Target: a volume per atom of 24.89 Å³, within 0.04 Å³, for Cd3Hg3SeS5 (P3m1). Setting varied: biaxial strain in the (0001) plane. Method: PBEsol in VASP 6.6.1. Only the settings -3, -2, -1 and 0 % can be computed.

Run one, at -1 %: 25.46 Å³. So far the result is too high. Because stretching a crystal usually gives it more volume, the search moves to -2 %. The result there is 25.18 Å³. Drawing a straight line through the last two points puts the target near -3.0 %. At -3 %, the nearest available setting, the value is 24.91 Å³. This matches the target within the tolerance. The search ends here, after three runs.